My aim was to find the isotropic strain for which the pressure of BN (P6_3/mmc) comes to 14.37 GPa with an accuracy of 1.00 GPa. I did this with PBE+D3(BJ) in the unnamed code. I could only run the calculations at -3, -2.4, -1.8, -1.2 and -0.6 %.

At -3 %, where I began, the value came out as 26.19 GPa.

The value so far was too high. Since compressing the lattice raises the pressure, I moved to -1.8 %, which gave 14.57 GPa.

That is close enough to the target of 14.37 GPa, and the search ended after two runs.